# The Grüneisen parameter of crystals that contain silicon: a screening study

Which of 9 crystals that contain silicon has a Grüneisen parameter of 0.389, within 0.040? We calculate the Grüneisen parameter with PET-OMAD-S in UPET 0.3.1, one candidate at a time.

Earlier calculations provide the formation energy of all candidates, listed here.

| candidate | structure | formation energy (eV/atom) |
|---|---|---|
| SrAl2Si2 | P-3m1 | -0.30 |
| Li4Al4SiGe3 | P-43m | -0.27 |
| CaSi2 | CdI2 type | -0.41 |
| WSi2 | I4/mmm | -0.44 |
| SiGe3 | P-4m2 | 0.01 |
| CaSi2 | R-3m | -0.43 |
| ZrSi2 | Cmcm | -0.76 |
| Si7Ge | R3m | 0.00 |
| Sr3Ga3Si2GeH3 | R3 | -0.49 |

We can use a trend from earlier results for crystals that contain silicon: those with a higher formation energy mostly show a smaller Grüneisen parameter.

First, CaSi2 (R-3m) is calculated, with a result of 1.018. Since the result is above the target, the next candidate should have a higher formation energy. We choose Si7Ge (0.00 eV/atom), which gives 0.392. That is within the tolerance, so the search ends with this crystal.